For Al3GaSb4 (R3m), I searched for the thickness of a film with (11-20) faces that gives an ionisation energy of 5.113 eV within 0.010 eV, using calculations with LDA in SIESTA 5.4.2. Before these calculations, I had relaxed the crystal structures with PBE. Only 4.4, 6.6, 8.8 and 11 Å could be used as settings in my runs.

For a starting point I chose 8.8 Å. This gave 4.854 eV. Since the result was too low and a single run did not show the direction, I ran a second calculation at 11 Å, which gave 4.820 eV.

The change was in the wrong direction, so I switched to 4.4 Å on the opposite side and got 5.116 eV. That is close enough to the target of 5.113 eV, and the search ended after three runs.

Here are all the runs described above, in the order in which I carried them out.

```
thickness (Å)  ionisation energy (eV)
8.8                             4.854
11                              4.820
4.4                             5.116
```